Here the task is to tune the pressure until the mean nearest-neighbour distance of AlGa5AsP5 (Cm) is 2.314 Å, within 0.001 Å. The runs are done with MACE-MPA-0 in MACE. In this exercise, calculations are limited to 0, 0.5, 1 and 1.5 GPa.

At 0 GPa, the first calculation gives 2.329 Å. The current value is too high. We know that pressure usually brings the atoms closer together. That points to 0.5 GPa as the next setting, and it gives 2.323 Å. That moved toward the target, but not far enough. The next run is further on, at 1 GPa, and gives 2.318 Å. The linear estimate from the last two runs is about 1.40 GPa. Of the available settings, 1.5 GPa is nearest. It gives 2.314 Å. We are within the tolerance now, so the search stops here after four runs.